A crystal with a chosen minimum direct gap among crystals that contain gallium

Here is how I searched the 12 crystals that contain gallium for one with a minimum direct gap of 3.25 eV, to within 0.07 eV. Each minimum direct gap was calculated separately with vdW-DF-cx in SIESTA 5.4.2. The table below lists the volume per atom of each candidate, taken from earlier calculations.

```
candidate            volume per atom (Å³)
GaAlSb2 (Cm)                        29.72
Sc2GaInS6 (R3)                      20.74
GaAsP2S6 (R3)                       22.00
GaAgO2 (P6_3/mmc)                   12.24
Ga3InTe2Se2 (P3m1)                  28.90
AlGaB2N4 (Amm2)                      8.35
GaInO3 (Cm)                         12.23
GaN (zinc blende)                   11.66
SrGa2Se4 (Cccm)                     27.03
GaAsP2Se6 (R3)                      24.95
Ga2O3 (C2/m)                        10.80
Ga6In2Te3Se5 (P3m1)                 28.55
```

In earlier results for crystals that contain gallium, the ones with a larger volume per atom mostly have a smaller minimum direct gap, so I picked candidates with that in mind. The first candidate was SrGa2Se4, with a minimum direct gap of 1.91 eV. Since the result was below the target, I moved to GaInO3, with a smaller volume per atom of 12.23 Å³, and got 1.04 eV. GaInO3 did not behave as the rule of thumb suggested and moved the result away from the target. Evidently the volume per atom is not the whole story, and I kept going. To bring the value up, the next candidate needed a smaller volume per atom, so I took AlGaB2N4 (8.35 Å³), which gave 3.21 eV. That matches 3.25 eV, so this crystal is the one the search was after.